## On the biaxial strain in the (0001) plane required for a prescribed minimum direct gap of NaAlO2 (R-3m)

We determine the biaxial strain in the (0001) plane at which the minimum direct gap of NaAlO2 (R-3m) reaches 7.66 eV to within 0.03 eV, using G0W0@PBEsol calculations performed with VASP. Structural relaxation preceded the present calculations and was carried out with PBE. Calculations could be carried out only at -2.4, -1.2, 0, +1.2 and +2.4 %.

The first run, at 0 %, gives 7.37 eV.

This value is too low, and since a single run does not indicate the direction of change, a second run is made at +2.4 %. It gives 6.99 eV.

Since the previous step led away from the target, the next calculation is placed on the other side, at −2.4 %, yielding 7.67 eV.

The result agrees with the target of 7.66 eV within the tolerance, which concludes the search.